To find the biaxial strain in the (0001) plane at which MgCd2Te2Se (P3m1) has a volume per atom of 34.13 Å³ (within 0.06 Å³), I ran a series of PBE calculations with VASP. The calculations can only be done at -1, 0, +1 and +2 %, not at values in between.

Starting at +1 %, the calculation yields 33.71 Å³. The value so far is too low, and since stretching a crystal usually gives it more volume, the next setting to try is +2 %, which gives 34.11 Å³. That is within the tolerance of the target, so the search stops here.